Out of 11 crystals that contain palladium, we want the one with a density of states near the Fermi level of 0.52 states/eV per atom, within 0.02 states/eV per atom. Candidates are calculated in turn with PBE+rVV10L, using VASP. The crystal structures were relaxed beforehand with PBE, a different method from the one used here. Listed below is the known mean atomic mass for each of the candidates.

| candidate | mean atomic mass (u) |
|---|---|
| FePd4 (R-3m) | 96.30 |
| ZrFePdSi2 (I-4m2) | 61.93 |
| PdPtSi2 (Pmn2_1) | 89.42 |
| FePdPt (Imm2) | 119.12 |
| LaGa6Pd (P4/mmm) | 82.96 |
| Ni3Pd3Si2Ge (P-6) | 69.35 |
| KInPd (half-Heusler) | 86.78 |
| NiPdSn2 (P-3m1) | 100.63 |
| SrPd2As2 (I4/mmm) | 90.06 |
| LaGa2Pd (Cmmm) | 96.19 |
| Co3PdSi3Ge (R3) | 55.01 |

We can use what is known for crystals that contain palladium. In earlier results, those with a higher mean atomic mass mostly had a higher density of states near the Fermi level, so that is how we pick.

1. Starting with LaGa6Pd, we get 0.32 states/eV per atom.
2. Since that is too low, we choose FePd4, with a higher mean atomic mass of 96.30 u, and obtain 1.19 states/eV per atom.
3. Fit a straight line to the last two results and the target falls at a mean atomic mass of roughly 86.03 u. We take KInPd, with 86.78 u, and get 0.53 states/eV per atom.

That is close enough to 0.52 states/eV per atom. This crystal is the answer, and the search took three runs.